Problem: find the biaxial strain in the (0001) plane for which the density of ZnBeSe2 (R3m) equals 4.878 g/cm³ within a tolerance of 0.005 g/cm³. Calculations use PBEsol in VASP 6.6.1. Consider only 0, +0.5, +1 and +1.5 %, since runs at any other setting are not possible here.

The first run, at 0 %, gives 4.910 g/cm³.

The current result is too high. It is known that stretching a crystal usually lowers its density. The search therefore moves to +0.5 %, which gives 4.875 g/cm³.

This meets the target of 4.878 g/cm³ within the tolerance. The search ends after two runs.